Calculations with HSE06 in VASP are made for one candidate after another, to find which of 11 crystals of four elements has an effective electron mass of 0.214 mₑ within 0.020 mₑ. The table below lists the minimum direct gap for each candidate, taken from earlier calculations.

| candidate | minimum direct gap (eV) |
|---|---|
| Ba2TaBiO6 (C2/m) | 3.598 |
| CdPb2SeS2 (P-3m1) | 1.288 |
| AlCd2AuTe4 (I-42m) | 1.269 |
| TaCuAg2Te4 (P-42m) | 2.302 |
| In2Ag2TeSe3 (C2) | 0.960 |
| Al3Ga2InP6 (P3m1) | 2.009 |
| Ba4BiPO (I4mm) | 1.149 |
| ZnAlNO (Pmc2_1) | 3.855 |
| CdAu2SnS4 (I-42m) | 0.310 |
| AlGa3Ag4Se8 (C2) | 1.616 |
| Ba3Zr2HfO9 (P-3m1) | 5.102 |

Among crystals of four elements, a larger minimum direct gap has in earlier results mostly gone with a larger effective electron mass. The search makes use of this.

The search begins with In2Ag2TeSe3. Its effective electron mass is calculated as 0.093 mₑ. The result falls short of the target, so the search turns to a larger minimum direct gap. With AlGa3Ag4Se8, whose minimum direct gap is 1.616 eV, the value is 0.131 mₑ. The last two results, joined by a straight line, point to a minimum direct gap near 3.049 eV. The closest remaining candidate, Ba2TaBiO6 (3.598 eV), gives 0.485 mₑ. Drawing a straight line through the two latest results gives a minimum direct gap of about 2.081 eV. Al3Ga2InP6, with 2.009 eV, is closest among those left and yields 0.312 mₑ. The search ends here without a match. On the results so far and the rule guiding the search, the sought crystal should have a minimum direct gap between 1.616 eV and 2.009 eV, but none of the untried candidates falls in that range. The nearest result was that of AlGa3Ag4Se8, at 0.131 mₑ.